A survey of crystals of two elements for a prescribed minimum optical phonon frequency

The search covers 9 crystals of two elements, of which one with a minimum optical phonon frequency of 26.75 cm⁻¹, to within 6.00 cm⁻¹, is required. Each candidate is calculated individually with PBE+D4 in CP2K.

The table below gives the mean atomic mass of every candidate, which is known in advance.

| candidate | mean atomic mass (u) |
|---|---|
| ZnO (P4_2/mnm) | 40.69 |
| InS (R3m) | 73.44 |
| SiO2 (P3_221) | 20.03 |
| InTe (R3m) | 121.21 |
| CdCl2 (R-3m) | 61.10 |
| InSe (P6_3/mmc) | 96.90 |
| CaAl2 (cubic Laves) | 31.35 |
| CuO (P4_2/mmc) | 39.77 |
| AgSe3 (P4/mmm) | 86.20 |

In earlier results for crystals of two elements, the mean atomic mass and the minimum optical phonon frequency mostly move in opposite directions, those with a higher mean atomic mass having a lower minimum optical phonon frequency. This serves as a guide to the choice.

InSe is calculated first and gives 10.04 cm⁻¹.

To raise the result, the search moves to a lower mean atomic mass, selecting AgSe3 (86.20 u). The value obtained is 23.68 cm⁻¹.

The search thus concludes with AgSe3, whose value of 23.68 cm⁻¹ meets the target.